Search over share of Sn replaced by Na for the lattice parameter c of SnO2 (rutile)

Target: a lattice parameter c of 3.2727 Å for SnO2 (rutile), within 0.0040 Å. Setting varied: share of Sn replaced by Na. Method: r2SCAN+D3(BJ) in the unnamed plane-wave code. Values are available at 0, 6.25, 12.5 and 25 %. Other settings have no entries.

The search begins at 6.25 %, with a result of 3.1982 Å.

The result is below the target. A second run at 0 % shows the direction. It gives 3.1964 Å.

The result got worse, so the direction was wrong. We try 12.5 % instead and get 3.2439 Å.

A straight line through the last two runs reaches the target at about 20.1 %. The nearest available setting is 25 %. It gives 3.2716 Å.

This matches the target of 3.2727 Å within the tolerance. The search stops after four runs.